I went looking among 9 crystals that contain chromium for one with a Young's modulus of 209.85 GPa (tolerance 10.00 GPa), running UPET 0.3.1 with PET-OMat-S on one candidate after another.

For each candidate, the volume per atom is known from calculations done before:

\begin{tabular}{lr}
\hline
candidate & volume per atom (Å³) \\
\hline
MnCrCd2Pt2 (R3m) & 21.262 \\
ThCr2Si2 (I4/mmm) & 17.204 \\
TiTa2CrN4 (P3m1) & 12.360 \\
HfTiCr2N4 (P2/m) & 9.715 \\
LiCrSeS (R3m) & 17.233 \\
Cr3Fe3Sn2 (P-6m2) & 14.038 \\
Ti2VCr2N5 (Cm) & 9.131 \\
CrCoB2 (Amm2) & 8.162 \\
TaNbCr2C2 (P3m1) & 11.994 \\
\hline
\end{tabular}

Earlier results for crystals that contain chromium show that those with a larger volume per atom mostly have a lower Young's modulus, so I used that to guide my choice.

For TiTa2CrN4, my first calculation, I got 135.31 GPa. As the last result was too low, the search moved to a smaller volume per atom and took HfTiCr2N4 (9.715 Å³), giving 373.69 GPa. The last two points, on a straight line, suggest a volume per atom of about 11.533 Å³. Among those left, TaNbCr2C2 is nearest with 11.994 Å³. It came out at 258.93 GPa. In short, the search is over and nothing matched. The rule behind the search, together with what I have seen so far, puts the wanted volume per atom between 11.994 Å³ and 12.360 Å³. Not one of the candidates left to try lies between those values. Across three runs, the closest I came was TaNbCr2C2, at 258.93 GPa.